### Screening point defects in crystals that contain aluminium for a chosen substitution energy

Out of 11 point defects in crystals that contain aluminium, which one has a substitution energy of 2.393 eV within 0.100 eV? Candidates are calculated one at a time with PBEsol in the unnamed code to answer this.

The candidates and their changes in volume per atom, as obtained in earlier calculations, are as follows:

```
candidate  crystal structure                      defect  change in volume (%)
LiZrAlPd               F-43m  Be-doped, cell of 32 atoms                  −0.3
Ti6AlSiC4              P-6m2   O-doped, cell of 48 atoms                  −0.5
AlGaO3                    Cm  Cd-doped, cell of 30 atoms                   3.2
Al4NiRu3               Im-3m  Pd-doped, cell of 32 atoms                   0.8
Al4NiPt3                  R3  Zn-doped, cell of 32 atoms                   1.2
Y2Al3SiSn                 Cm  Sb-doped, cell of 28 atoms                   0.0
Sc9Al3O2               P-3m1  Zn-doped, cell of 28 atoms                  −0.4
AlGaSbP                  R3m   O-doped, cell of 28 atoms                   0.8
Al                       hcp  Cd-doped, cell of 48 atoms                   0.9
AlNi7                  Fm-3m  Cd-doped, cell of 32 atoms                   1.7
AlSb             zinc blende   P-doped, cell of 32 atoms                  −2.2
```

In earlier results for point defects in crystals that contain aluminium, those with a larger change in volume per atom have mostly had a higher substitution energy as well, and this guides the choice here.

Sb-doped Y2Al3SiSn was calculated first and gives a substitution energy of −0.181 eV.

The result is too low, so a crystal whose change in volume per atom is larger comes next. That is Cd-doped AlNi7 (1.7 %), which gives 2.365 eV.

This is the one we were after, which ends the search after two runs.